The question: which of 10 crystals of space group Imm2 has a volume per atom of 13.1 Å³, within 0.8 Å³? The volume per atom is calculated with SevenNet-0 in SevenNet 0.13.0, one candidate at a time. The candidates and their known mean atomic mass:

| candidate | mean atomic mass (u) |
|---|---|
| Li4Ag4SO3 | 44.9 |
| AlGa4As5 | 68.0 |
| Ba3SrBiSb | 138.4 |
| AlGa3InSb5 | 96.0 |
| TaVN2 | 65.0 |
| Si3SnO8 | 27.6 |
| Si3Ge5Sn2 | 68.5 |
| TiRuGe2O8 | 35.2 |
| ZrHfAlN3 | 56.5 |
| GeSb2Te3S | 104.4 |

The trend holds within crystals of space group Imm2. Earlier results link a higher mean atomic mass to a larger volume per atom in most cases. So the mean atomic mass guides the choice.

1. We start with TaVN2. The result is 10.2 Å³.
2. The last result is too low. So the next candidate has a higher mean atomic mass: Si3Ge5Sn2, at 68.5 u. It gives 24.6 Å³.
3. The result is too high. AlGa4As5 has a lower mean atomic mass, namely 68.0 u. It comes out at 23.7 Å³.

The search ends here without a match. From the results so far and the rule that guided the search, the wanted crystal should have a mean atomic mass between 65.0 u and 68.0 u. None of the untried candidates has a mean atomic mass in that range. The closest result was that of TaVN2, at 10.2 Å³.